# Biaxial strain in the (0001) plane required for a chosen mean nearest-neighbour distance in YAlN2 (P3m1)

Using MACE 0.3.16 at the MACE-MPA-0+D3(BJ) level, we searched for the biaxial strain in the (0001) plane giving YAlN2 (P3m1) a mean nearest-neighbour distance of 1.9730 Å, within 0.0020 Å. We can carry out calculations at -3, -1.5, 0, +1.5 and +3 %, and at no other settings.

The run at 0 % comes out at 1.9898 Å. Because stretching a crystal usually moves its atoms apart, a result that is too high calls for a move towards −1.5 %. That run gives 1.9819 Å. The last two points, joined by a straight line, meet the target at about −3.2 %. We used −3 %, the nearest setting, which gives 1.9736 Å. That is within the tolerance of the target, so the search stops here.